We look for an elastic constant C12 of 96 GPa, within 4 GPa, among 13 crystals of two elements. One crystal is calculated at a time. The method is PBE+D3(BJ), and the program is Quantum ESPRESSO. The table below lists the mean nearest-neighbour distance of each candidate. These values come from earlier calculations.

```
candidate           mean nearest-neighbour distance (Å)
CdO (zinc blende)                                 2.212
HgS (P3_221)                                      2.400
ZnO (zinc blende)                                 1.985
CdCl2 (CdI2 type)                                 2.652
InAs (zinc blende)                                2.642
MgI2 (CdI2 type)                                  2.912
BaCl2 (fluorite)                                  3.155
CaCl2 (fluorite)                                  2.882
SnS2 (P6_3mc)                                     2.584
SrCl2 (fluorite)                                  3.010
InN (zinc blende)                                 2.173
SnSe2 (CdI2 type)                                 2.730
HgTe (P3_221)                                     2.761
```

Candidates are chosen with one trend in mind. In earlier results for crystals of two elements, those with a larger mean nearest-neighbour distance mostly show a lower elastic constant C12. The search starts with SnSe2. The result is 29 GPa. The value falls short of the target. The search moves to a smaller mean nearest-neighbour distance. InN has 2.173 Å and gives 111 GPa. A straight line through the last two results puts the target at a mean nearest-neighbour distance of about 2.275 Å. Of the crystals left, CdO comes nearest, with 2.212 Å. It gives 94 GPa. The result is within the tolerance of the target. This crystal is the answer, found after three runs.